# Locating a crystal of a given electron affinity among sheets that contain sulfur

Which of 12 sheets that contain sulfur reaches an electron affinity of 3.95 eV within 0.06 eV? We answer this by calculating each candidate in turn with HSE06@PBE in GPAW. We take the crystal structures as relaxed with rev-vdW-DF2 and do not relax them again. Previous calculations supply the band gap for each candidate, listed here.

| candidate | form | band gap (eV) |
|---|---|---|
| ZrSeS | 3 layers | 1.49 |
| PtSnSe2S2 | 2 layers | 1.32 |
| GaSBr | single layer | 2.27 |
| GePbS3 | single layer | 3.09 |
| PtS2 | 2 layers | 1.56 |
| SnSO4 | single layer | 5.61 |
| Ge4Se3S | single layer | 1.67 |
| CdSnP2S6 | single layer | 2.62 |
| Ge6Sn2Se5S3 | single layer | 1.52 |
| MoS2 | 3 layers | 1.64 |
| Ge2Sb2S5 | single layer | 0.97 |
| WS2 | 3 layers | 1.74 |

Earlier work on sheets that contain sulfur shows the electron affinity mostly falling as the band gap rises, so candidates with a larger band gap are expected to have a smaller electron affinity. We begin with Ge4Se3S, which gives 3.09 eV. The value falls short, so we move to Ge2Sb2S5, with a smaller band gap of 0.97 eV. It returns 4.75 eV. A linear estimate from the last two results suggests a band gap of about 1.31 eV. Among those left, PtSnSe2S2 is nearest, at 1.32 eV. Its result is 4.64 eV. Since the value lies above the target, we choose a larger band gap and calculate MoS2 (1.64 eV), which gives 3.93 eV. This crystal meets 3.95 eV, and the search concludes.